### Locating a target elastic constant C12 among crystals with the antifluorite structure

To find a crystal among 9 crystals with the antifluorite structure whose elastic constant C12 is 23.26 GPa, within 0.60 GPa, we run LDA calculations in Quantum ESPRESSO for one candidate at a time.

For each candidate the mean nearest-neighbour distance is already known from earlier calculations. These values are collected below.

| candidate | mean nearest-neighbour distance (Å) |
|---|---|
| Na2Se | 2.88 |
| Mg2Si | 2.71 |
| K2O | 2.67 |
| Na2O | 2.35 |
| Li2O | 1.95 |
| Mg2Ge | 2.72 |
| Ag2Te | 2.82 |
| Cs2Te | 3.73 |
| K2Te | 3.43 |

For crystals with the antifluorite structure, a larger mean nearest-neighbour distance mostly goes with a lower elastic constant C12, as earlier results show. We use this to choose among the candidates.

We begin with Ag2Te, which gives 77.89 GPa.

Being above the target, this points to a larger mean nearest-neighbour distance, so we try K2Te at 3.43 Å. It yields 11.79 GPa.

The value lies below the target, so the next candidate should have a smaller mean nearest-neighbour distance. We choose Na2Se (2.88 Å) and obtain 17.93 GPa.

Here the search comes to an end without success. According to the guiding rule and the values computed so far, the wanted crystal should have a mean nearest-neighbour distance from 2.82 Å to 2.88 Å, but no untried candidate lies in that range. The nearest result was that of Na2Se, 17.93 GPa.